Adjustment of biaxial strain in the (10-10) plane to set the mean nearest-neighbour distance of TaW3C2 (P6_3/mmc)

At which biaxial strain in the (10-10) plane does the mean nearest-neighbour distance of TaW3C2 (P6_3/mmc) come to 2.2233 Å, within 0.0020 Å? Runs with PBEsol in GPAW 26.7.0 were made to find out. The set of settings was fixed in advance at -2.25, -1.5, -0.75 and 0 %, so runs could be made at these values only.

The search began at 0 %, which gave 2.2530 Å. So far the value had been too high. It is known that stretching a crystal usually moves its atoms apart. On that basis -0.75 % was chosen next, and it gave 2.2365 Å.

A straight line through the last two runs reached the target at about -1.35 %. The nearest setting available, -1.5 %, gave 2.2244 Å. The result fell within the tolerance, and no further runs were needed.

The table below records every run in the order in which it was carried out.

| strain (%) | mean nearest-neighbour distance (Å) |
|---|---|
| 0 | 2.2530 |
| -0.75 | 2.2365 |
| -1.5 | 2.2244 |